Finding the pressure that gives Zr3Hf3Al6C10 (P3m1) a chosen lattice parameter c

For Zr3Hf3Al6C10 (P3m1), the question is at which pressure the lattice parameter c reaches 27.135 Å, within 0.020 Å. Calculations with PET-OMat-S in UPET 0.3.1 answer it one run at a time. Only the following settings can be computed: 0, 2.5, 5 and 10 GPa.

A first calculation at 5 GPa yields 27.371 Å.

The value so far is too high. Since pressure usually shortens the lattice parameters, the next setting to try is 10 GPa, on the side this points to. It gives 27.143 Å.

The value now falls within the accepted range around the target, so the search is complete after two runs.